Calculations with GFN1-xTB in tblite are used to establish the biaxial strain in the (110) plane that gives InAs (zinc blende) a mean nearest-neighbour distance of 2.6177 Å, to within 0.0008 Å. Runs are limited to the following settings: -1.5, -1, -0.5 and 0 %.

A first calculation is made at -0.5 %, with the result 2.6290 Å.

A value that is too high has been obtained up to this point. Given that stretching a crystal usually moves its atoms apart, the next run is made at -1.5 %. The result is 2.6181 Å.

Agreement with the target within the tolerance is reached, and the search is closed, two runs having been made.